We searched for the strain along [100] under uniaxial stress at which the band gap of NbAlO4 (C2/m) equals 3.58 eV to within 0.01 eV. All runs used PBEsol as implemented in VASP. The calculations are limited to -2.4, -1.2, 0, +1.2 and +2.4 %.

The starting point was +2.4 %, which gave 3.60 eV.

Starting at the limit of the range, the first run gave too high a value. The remaining settings all lie on one side of it. Of these, +1.2 % comes next. Its run gives 3.58 eV. This lies within the tolerance of the target value. No further runs are needed.